# Adjustment of biaxial strain in the (001) plane to meet a density specification for Ga2AsP (P-4m2)

The task is to locate the biaxial strain in the (001) plane at which Ga2AsP (P-4m2) reaches a density of 5.019 g/cm³, with a tolerance of 0.010 g/cm³. Calculations were done with r2SCAN+D3(BJ) in GPAW. Runs are available only at -4.5, -3, -1.5 and 0 %.

Run 1 was made at -1.5 % and gave 4.839 g/cm³. Current result: too low. It is known that stretching a crystal usually lowers its density. That points to -3 %, which gives 4.925 g/cm³. Drawing a straight line through the last two results puts the target near -4.6 %. At -4.5 %, the nearest setting available, the result is 5.017 g/cm³. The result meets the target (5.019 g/cm³) within tolerance. Search complete.

Below is the complete list of runs, kept in the order they were performed.

| strain (%) | density (g/cm³) |
|---|---|
| -1.5 | 4.839 |
| -3 | 4.925 |
| -4.5 | 5.017 |